The study seeks the biaxial strain in the (100) plane at which HfTa3C4 (C2/m) has a density of 14.156 g/cm³, within 0.040 g/cm³. We run r2SCAN in VASP to find it. Runs are available at -2, -1, 0, +1 and +2 % and at no other setting.

A first calculation at 0 % gives 13.989 g/cm³.
It is known that stretching a crystal usually lowers its density. As the present result is too low, the search continues with -1 % and finds 14.182 g/cm³.
This is within the tolerance, so the search ends.
Exactly 14.156 g/cm³ would follow, by interpolation between the runs, at about -0.87 %.